Using r2SCAN in the unnamed plane-wave code, we look for the strain along [110] under uniaxial stress at which the minimum direct gap of ZrSO (P4/nmm) comes to 1.117 eV, with a tolerance of 0.005 eV. Only the settings -3, -2, -1 and 0 % are open to us for calculations.

At 0 %, our first run yields 1.188 eV. I start at one end of the range, and the result is too high. This leaves settings on one side only. With −2 %, the value becomes 1.128 eV. The last change helps but falls short, so the next run goes further, to −3 %. It yields 1.103 eV. The target of 1.117 eV lies between the results for −3 % and −2 %, two neighbouring settings, but neither result falls within the tolerance. The closest is −2 %, with 1.128 eV. A straight line between the two results reaches the target at about −2.4 %.